To find the strain along [001] under uniaxial stress at which PbSe (rock salt) had a mean nearest-neighbour distance of 3.097 Å, within 0.001 Å, a series of PBE calculations was run in GPAW 26.7.0. The calculations were restricted to the settings 0, +1.2, +2.4 and +3.6 %, and no other values were accessible.

Starting at +1.2 %, the first result was 3.101 Å. The value was too high. Since one run alone did not show which way to go, a second run followed at +2.4 %, giving 3.097 Å. This was within the tolerance, and the search ended there.